### The band gap of crystals that contain sulfur: a search for a given value

This search aimed to find, among 10 crystals that contain sulfur, one whose band gap came within 0.05 eV of 0.58 eV. Each candidate was calculated in turn with HSE06@PBE using GPAW. These calculations were based on structures that had earlier been relaxed with PBE+D3(BJ).

Each candidate's mean atomic mass was available in advance and is shown in the table below.

| candidate | mean atomic mass (u) |
|---|---|
| Bi4Sb4Te3Se3S6 (Pm) | 107 |
| ZnS (zinc blende) | 49 |
| ZrHfSe3S (P3m1) | 90 |
| Al4In4Se5S3 (Pm) | 66 |
| Mo4TeSe6S (Pm) | 85 |
| W4Se3S5 (Pm) | 94 |
| Bi4Sb4Te6SeS5 (Pm) | 116 |
| Sb2TeS2 (R3m) | 87 |
| ZrPtSe2S2 (P3m1) | 85 |
| SbAsSeSI2 (Pm) | 94 |

In selecting candidates, I relied on the trend found earlier for crystals that contain sulfur: those with a higher mean atomic mass mostly showed a smaller band gap.

1. First, Al4In4Se5S3 was calculated, with a result of 1.74 eV.
2. This was too high, so a crystal with a higher mean atomic mass was tried next: W4Se3S5, with a mean atomic mass of 94 u. It gave 1.30 eV.
3. The result was too high. A candidate with a higher mean atomic mass was therefore chosen, Bi4Sb4Te3Se3S6 at 107 u, and it gave 0.55 eV.

This crystal therefore matched the target of 0.58 eV, and the search was complete after three runs.